Our task is to find a crystal. It should have a minimum direct gap of 5.212 eV, within 0.200 eV. The candidates are 11 crystals of two elements, and we calculate them one by one with PBE+D3 in Quantum ESPRESSO 7.5. We already know the formation energy for every candidate from earlier calculations. Here they are.

\begin{tabular}{lrr}
\hline
candidate & structure & formation energy (eV/atom) \\
\hline
MgCl2 & R-3m & -1.98 \\
SiO2 & rutile & -2.69 \\
GeO2 & P3\_121 & -1.64 \\
SiO2 & P4\_12\_12 & -2.80 \\
GeO2 & rutile & -1.68 \\
La2O3 & P-3m1 & -3.44 \\
Bi2Te3 & R-3m & -0.24 \\
Li2Se & antifluorite & -1.33 \\
SiO2 & P3\_221 & -2.81 \\
GeO2 & I4\_1/amd & -1.61 \\
AlN & P6\_3/mmc & -1.35 \\
\hline
\end{tabular}

The formation energy is a good guide here. For crystals of two elements, earlier results show that a higher formation energy mostly means a smaller minimum direct gap. We choose candidates with this in mind.

We start with Bi2Te3. The calculation gives 0.235 eV. This result is too low. So we pick a crystal with a lower formation energy. We choose SiO2 (rutile), whose formation energy is -2.69 eV/atom. It gives 5.301 eV. This is the crystal we were looking for. The search stops here.